It is to be determined at which pressure the volume per atom of SrCaO2 (R-3m) is 15.54 Å³, with a tolerance of 0.05 Å³. CHGNet 0.3.0 calculations in the chgnet package are used for this. The runs are limited to 0, 2, 4 and 6 GPa, and no other settings can be calculated.

A first run was made at 0 GPa, giving 15.87 Å³.

It is known that pressure lowers the volume per atom. As the current value is too high, 4 GPa is chosen for the next run, and a value of 15.23 Å³ is obtained.

According to a straight line through the last two points, the target lies at about 2.1 GPa. A run at the nearest setting, 2 GPa, yielded 15.52 Å³.

The tolerance is met, so the search is ended here.